### Finding the thickness of a film with (110) faces that gives CaO (rock salt) a target ionisation energy

We determine the thickness of a film with (110) faces at which the ionisation energy of CaO (rock salt) reaches 5.345 eV within 0.007 eV, using PBE0@PBE calculations in GPAW. Before the present calculations, each structure was relaxed with PBE. Within this study, simulations are restricted to 3.4, 6.8, 10.2 and 13.7 Å.

Starting from 3.4 Å, the result is 5.436 eV. An initial calculation at the limit of the range gave a value above the target. Only settings in one direction are therefore left, and 10.2 Å follows with 5.301 eV. The target lies between the results at 3.4 Å and 10.2 Å, so 6.8 Å is tried next. It gives 5.345 eV. Since this matches the target of 5.345 eV within the tolerance, no further runs are needed.

The table below collects every run reported here, ordered as carried out.

| thickness (Å) | ionisation energy (eV) |
|---|---|
| 3.4 | 5.436 |
| 10.2 | 5.301 |
| 6.8 | 5.345 |